The aim is to find the biaxial strain in the (0001) plane at which the volume per atom of WMoTeS3 (P3m1) comes to 18.1 Å³, within 0.1 Å³, using PBE+D3(BJ) calculations in GPAW. Calculations can be carried out only at the following settings: -3, -1.5, 0, +1.5 and +3 %.

Starting at 0 %, the result is 18.8 Å³. Because stretching a crystal usually gives it more volume, a value that is too high indicates which side to search next. The choice is -3 %, giving 17.8 Å³.

Using a straight line through the last two runs, the estimate is about -2.1 %. The nearest setting, -1.5 %, yields 18.3 Å³. No setting meets the tolerance. The target of 18.1 Å³ lies between the results for -3 % and -1.5 %, which are neighbouring settings, but neither result is close enough. The closest is -1.5 %, with 18.3 Å³. A straight line between the two results reaches the target at about -2.1 %.